Tuning the maximum zone-centre vibration frequency of NiPtSi2 (Pm) by share of Ni replaced by Pd

Aim: find the share of Ni replaced by Pd at which NiPtSi2 (Pm) has a maximum zone-centre vibration frequency of 393.81 cm⁻¹, within 2.00 cm⁻¹. The runs use PET-OMat-S in UPET. We can run at 25, 50, 75 and 100 % and at no other settings.

We begin at 75 %, which gives 403.74 cm⁻¹.

The value is above the target. With only one point the direction is unknown, so we try 100 %, which gives 393.29 cm⁻¹. That is within the tolerance of the target, so the search stops here after two runs.